**A search over share of Te replaced by Se for a given lattice parameter a in ZnCd3Te4 (P-43m)**

The aim here is a lattice parameter a of 5.91 Å for ZnCd3Te4 (P-43m), accurate to 0.02 Å, and the setting to vary is the share of Te replaced by Se. All runs use LDA in the unnamed code. We should keep in mind that runs can only be made at the following settings: 0, 25, 50, 75 and 100 %.

At 50 %, the starting point, the result is 6.10 Å. We are too high, but one run does not show which direction lowers the value. A second run at 100 % gives 5.90 Å. The result is close enough to the target of 5.91 Å, and no further runs are needed.